This memo tracks a search over 16 crystals that contain silicon. Target elastic constant C12: 39.09 GPa, within 7.00 GPa. Runs use SevenNet-0 in SevenNet 0.13.0, one crystal at a time. Earlier runs already give the volume per atom for all candidates. See the table.

| candidate | structure | volume per atom (Å³) |
|---|---|---|
| Hf3Co3Si2Ge | P-62m | 14.8 |
| Sr3EuSi8 | R32 | 23.1 |
| Co2NiRuSi8 | R3m | 13.5 |
| SnSiO4 | I4_1/amd | 11.1 |
| Ni3RuSi2 | P-3m1 | 11.7 |
| ZrSi2C3 | P6_3mc | 12.3 |
| CoNiSiGe | P4mm | 12.3 |
| Si7Ge | P-4m2 | 20.8 |
| MgAg2SiS4 | I-4 | 22.3 |
| ZrSi3C4 | P3m1 | 11.8 |
| Ir4Si3Ge | R3 | 14.0 |
| MgCdSi | I-4m2 | 22.6 |
| BaHfFe2Si2 | P4mm | 20.1 |
| CoRuSiGe | P4mm | 12.4 |
| Cs2SiF6 | Fm-3m | 20.7 |
| IrSi2 | fluorite | 15.6 |

Guide for the choice: among crystals that contain silicon, a larger volume per atom has mostly come with a lower elastic constant C12 in earlier results. ZrSi2C3 is calculated first and gives 124.94 GPa. Above target. Next candidate: BaHfFe2Si2, whose volume per atom is larger at 20.1 Å³. Result: 43.27 GPa. The target was 39.09 GPa. This crystal meets it, so the search stops.